## HfTi3O8 (Immm): finding the biaxial strain in the (001) plane that gives a chosen band gap

At which biaxial strain in the (001) plane does the band gap of HfTi3O8 (Immm) come to 3.466 eV, within 0.010 eV? I answered this with HSE06 calculations in VASP. Before these calculations, the crystal structures were relaxed with PBEsol. Runs can be done at 0, +0.75, +1.5 and +2.25 % and at no other setting.

I started at 0 %, which gave 3.543 eV. Starting from the extreme setting gave a result above the target, so there was only one direction left to go. I moved to +1.5 %, and the result was 3.444 eV. The runs at 0 % and +1.5 % bracket the target. I tried +0.75 %, in between, and got 3.495 eV. This search ended without a match. +0.75 % and +1.5 % are next to each other among the available settings, and their results enclose 3.466 eV, yet both fall outside the tolerance. I record +1.5 % as the closest, with 3.444 eV. Interpolating linearly between them puts the target at about +1.18 %.